Among 17 crystals of three elements, we search for one with a minimum direct gap of 2.0 eV, within 0.2 eV, calculating each candidate in turn with r2SCAN+D3(BJ) in VASP. The atomic positions and cell shapes are relaxed beforehand with PBE. The search can draw on the mean atomic mass, known for all candidates and listed below.

\begin{tabular}{lrr}
\hline
candidate & structure & mean atomic mass (u) \\
\hline
NaAuF4 & I4/mcm & 49.33 \\
LaBiTe3 & Cmcm & 146.14 \\
Li4BrCl3 & R-3m & 26.75 \\
Ga2InAs3 & Imm2 & 79.84 \\
BaSnO3 & cubic perovskite & 60.81 \\
Rb5CuSe3 & P-62m & 80.87 \\
Al3Ga5N8 & Cm & 33.85 \\
Si2GeO6 & C2 & 24.98 \\
Al4GaAs5 & I-4 & 55.23 \\
CsAgF2 & R-3m & 69.69 \\
Zn2SeS & P3m1 & 60.45 \\
ZnSiN2 & R3m & 30.37 \\
In2AsP & R3m & 83.88 \\
MgZn4S5 & R3m & 44.61 \\
Al2AsP & P3m1 & 39.96 \\
Si3GeO8 & P2/m & 23.74 \\
Rb5AuSe3 & P-62m & 95.69 \\
\hline
\end{tabular}

In earlier results for crystals of three elements, candidates whose mean atomic mass is higher mostly have a minimum direct gap that is smaller. This guides which one the search tries.

We begin with Li4BrCl3, which gives 5.9 eV.

To bring the value down, we try Rb5AuSe3, with a mean atomic mass of 95.69 u, which is higher. It returns 1.0 eV.

A linear estimate places the target at a mean atomic mass of about 81.62 u. The candidate nearest to that is Rb5CuSe3, at 80.87 u, and it gives 0.7 eV.

Here the rule of thumb fails: Rb5CuSe3 lands further from the target, and the mean atomic mass proves only a rough guide. The search continues. To raise the value, we try Al4GaAs5, with a mean atomic mass of 55.23 u, which is lower. It returns 2.0 eV.

This crystal fits the target, and the search finishes after four runs.